The question is which of 11 crystals that contain germanium has a band gap of 2.58 eV, within 0.10 eV. I calculated candidates one at a time using PBE in CP2K 2026.2.

From earlier calculations I have the formation energy for every candidate:

```json
[
  {"candidate": "BaAlGeH", "structure": "P3m1", "formation energy (eV/atom)": -0.53},
  {"candidate": "Ge2SnTe3", "structure": "P4/mmm", "formation energy (eV/atom)": -0.15},
  {"candidate": "Sc3AlGe", "structure": "Pm-3m", "formation energy (eV/atom)": -0.14},
  {"candidate": "ZrTiGe2O8", "structure": "P2", "formation energy (eV/atom)": -2.31},
  {"candidate": "SiGe4SnN8", "structure": "Pm", "formation energy (eV/atom)": -0.04},
  {"candidate": "Sc2GeSe4", "structure": "I-4m2", "formation energy (eV/atom)": -1.22},
  {"candidate": "GeSn2C", "structure": "P6_3mc", "formation energy (eV/atom)": 0.72},
  {"candidate": "YGe", "structure": "Cmcm", "formation energy (eV/atom)": -0.90},
  {"candidate": "HfTi2GeO8", "structure": "Pm", "formation energy (eV/atom)": -2.74},
  {"candidate": "Hf2SiGeO8", "structure": "Cm", "formation energy (eV/atom)": -2.69},
  {"candidate": "GeSn3C2", "structure": "Pm", "formation energy (eV/atom)": 0.78}
]
```

I chose the next candidate using a trend from earlier results for crystals that contain germanium: where the formation energy is higher, the band gap is mostly smaller.

I started with Ge2SnTe3, which gives 0.00 eV.

To bring the value up I chose ZrTiGe2O8, with a lower formation energy (−2.31 eV/atom). It gives 2.52 eV.

That is close enough to 2.58 eV, so the search ends with this crystal.